The aim is to find, by calculation with PBEsol in the unnamed plane-wave code, the biaxial strain in the (100) plane for which the volume per atom of Ta2NbWMo2 (Cmm2) equals 16.217 Å³ within 0.020 Å³. Calculations are available at -1, -0.5, 0, +0.5 and +1 % and at no other settings.

A first calculation is made at 0 % and returns 16.385 Å³. So far the result is too high. It is known that stretching a crystal usually gives it more volume, and this points the search toward -1 %. The value there is 16.206 Å³. That is close enough to the target of 16.217 Å³, so no further run is needed. If the runs are interpolated, the setting for exactly 16.217 Å³ comes out at about -0.939 %.